# The minimum direct gap across crystals that contain nitrogen: locating a target value

Objective: one of 13 crystals that contain nitrogen with a minimum direct gap of 0.856 eV, to within 0.100 eV. Method: PBEsol in FLEUR MaX-R8.1, one candidate per run. Input structures were relaxed with PBE in a separate step.

For guidance, the already known mean atomic mass of the candidates is tabulated below.

```
candidate  structure  mean atomic mass (u)
AlIn2N3       Cmc2_1                  49.8
AlN         wurtzite                  20.5
Mg2CdN2        P-3m1                  37.8
Al2InN3        P-3m1                  35.1
Y3AlN4         P-43m                  43.7
Al2GaInN4      P-42m                  36.8
Sc2GaN3         Immm                  33.6
MgSiN2          P3m1                  20.1
Sc4In3N7        R-3m                  44.5
AlB2N3          Imm2                  15.1
ScAlN2          R-3m                  25.0
YIn4N5          I4/m                  61.8
GaN        rock salt                  41.9
```

Candidates are ordered using a trend found earlier for crystals that contain nitrogen, in which a higher mean atomic mass mostly goes with a smaller minimum direct gap.

1. The first calculation, for YIn4N5, yields 0.597 eV.
2. The value falls short of the target. AlIn2N3, whose mean atomic mass is lower at 49.8 u, is calculated next. It gives 0.824 eV.

As this result lies within tolerance of the target value, this crystal is the one sought.